We look for a crystal with a shear modulus of 20.2 GPa, within 4.0 GPa, among 15 crystals of two elements, calculating one candidate after another with MACE-MPA-0 in MACE. The volume per atom of every candidate is known from earlier calculations and is listed here.

```
candidate    structure  volume per atom (Å³)
SmY          NiAs type                 33.02
TlSb2           P6/mmm                 29.77
PtW3        Cu3Au type                 15.72
LaIn6           P4/nbm                 27.90
GaAs       zinc blende                 23.63
Ta5Mo3          P4/mmm                 17.17
TiMo              Cmmm                 15.98
CoNi2        CdI2 type                 10.97
PtRu5            P-3m1                 14.30
NbCo3       Cu3Au type                 12.16
HfO2          fluorite                 10.88
Ga3Au             Amm2                 18.85
Ti2Zn         P6_3/mmc                 16.18
In4C3             R-3m                 17.34
PrB6             Pm-3m                 10.36
```

For crystals of two elements, past results indicate that the volume per atom and the shear modulus tend to move in opposite directions. A larger volume per atom therefore points to a lower shear modulus, which informs the next choice.

The first candidate is TiMo, with a shear modulus of 53.5 GPa.

That is too high, so the next candidate should have a larger volume per atom: Ga3Au, with 18.85 Å³. It gives 7.5 GPa.

A straight line through the last two results puts the target at a volume per atom of about 18.06 Å³. The nearest of the remaining candidates is In4C3, at 17.34 Å³, and it gives 20.9 GPa.

That settles it: this is the crystal that meets the target of 20.2 GPa.